We look for the share of In replaced by Pb at which In4As3P (Amm2) has a lattice parameter c of 12.293 Å (to within 0.010 Å), using revPBE+D3(BJ) in CP2K. Runs can be performed at 0, 6.25, 12.5 and 25 %, but not at any intermediate setting.

A first run at 0 % gives 12.078 Å. Our first choice was an extreme setting, and its result was too low. All remaining candidates therefore lie on one side, and 12.5 % comes next, with a result of 12.185 Å. Drawing a straight line through the latest two points puts the target near 25.1 %. At 25 %, the closest setting, the result is 12.298 Å. This matches the target of 12.293 Å within the tolerance, so the search ends.